### Among crystals of three elements, a crystal with the right maximum zone-centre phonon frequency without LO shift

This search aims to find which of 11 crystals of three elements reaches a maximum zone-centre phonon frequency without LO shift of 335.0 cm⁻¹, to within 20.0 cm⁻¹. The calculations use MACE-MPA-0 in MACE, one crystal after another. Previous calculations supply the starting point here, namely the volume per atom of each candidate:

```
candidate,volume per atom (Å³)
TiWC (P3m1),12.4
TiFeSb (half-Heusler),17.4
FeNiO2 (P4/mmm),10.2
Li8RhO6 (P6_3cm),9.8
Cu6PbO5 (I4mm),12.7
GaInS3 (R32),20.7
Mg3Te2Se (P3m1),31.8
MnPt3O8 (C2/m),11.1
MgCd4S5 (R3m),25.6
Ba3SbN (Pm-3m),33.9
Cu3Se2S (Cmcm),19.1
```

For crystals of three elements, previous calculations show that those with a larger volume per atom usually have a lower maximum zone-centre phonon frequency without LO shift, and the search makes use of this trend.

For MnPt3O8, the first crystal tried, the result is 611.4 cm⁻¹.

That is too high, so the next candidate should have a larger volume per atom: MgCd4S5, with 25.6 Å³. It gives 343.6 cm⁻¹.

The result sits close enough to the target to settle the matter, and the search ends with this crystal after two runs.